For Nb2VN3 (P-6m2), the task is to tune the biaxial strain in the (0001) plane until the mean nearest-neighbour distance is 2.1823 Å, within 0.0020 Å. Each setting is calculated with r2SCAN in VASP 6.6.1. The setup allows runs at 0, +1.2, +2.4 and +3.6 % only, and nothing in between.

A first run at +2.4 % yields 2.1947 Å.
Our current value was too high. Physics helps here: stretching a crystal usually moves its atoms apart. That fixes the side of the next setting, +1.2 %, and the run there gave 2.1823 Å.
With 2.1823 Å at +1.2 %, the target is reached, and the search is complete after two runs.